We look for the thickness of a film with (10-10) faces that gives Ca2HN (P-3m1) a minimum direct gap of 1.24 eV, to within 0.06 eV, using LDA in Quantum ESPRESSO. The structures come from an earlier relaxation with PBEsol, a different method from the one used here. The setup allows runs at 6, 9, 12 and 15 Å and at no other settings.

We begin with 6 Å, which yields 1.97 eV. Since the first run already uses an extreme setting and its value is too high, the search can only move one way. 9 Å is next and gives 1.28 eV. This meets the target of 1.24 eV, so no further runs are needed.